Which biaxial strain in the (10-10) plane brings the volume per atom of LaYAl2O6 (R32) to 10.70 Å³, within 0.02 Å³, was established by successive MACE-MPA-0 calculations with MACE. Only the settings -0.75, 0, +0.75 and +1.5 % can be examined, as the runs are restricted to these values.

The value obtained at 0 %, the starting point, is 10.82 Å³.

Because stretching a crystal usually gives it more volume, a result that is too high points to the side of the range where −0.75 % lies, and the run at that setting gave 10.70 Å³.

This lies within the tolerance, and the search ended there.